**Searching crystals of four elements for a desired band gap**

The question here is which of 9 crystals of four elements has a band gap of 0.95 eV to within 0.09 eV. We calculate the band gap candidate by candidate with r2SCAN, using VASP 6.6.1. The crystal structures had been relaxed with PBE before these calculations. The mean atomic mass of each candidate is already available, as the following table shows.

```
candidate     structure  mean atomic mass (u)
NiPt2IrGe2        P-4m2                 131.1
YScInN3           P-3m1                  48.5
NdFeAgSi3         P-6m2                  65.4
CoNiRuSi6          P3m1                  43.0
Al3Ga4InN8           Cm                  36.7
CdSi2GeO7            C2                  32.1
Mg8As4BrCl3        R-3m                  42.5
Cs2Sn2Br3Cl3       P4mm                  84.9
TlBiSeO          P4/mmm                 127.1
```

We are guided by earlier results for crystals of four elements, in which a higher mean atomic mass mostly came with a smaller band gap.

We begin with Al3Ga4InN8, whose band gap comes out at 2.16 eV. The value lies above the target, so we move to Cs2Sn2Br3Cl3, whose higher mean atomic mass of 84.9 u should help. It gives 0.86 eV. That result lies within the tolerance, which makes this crystal the one sought. The search took two runs in total.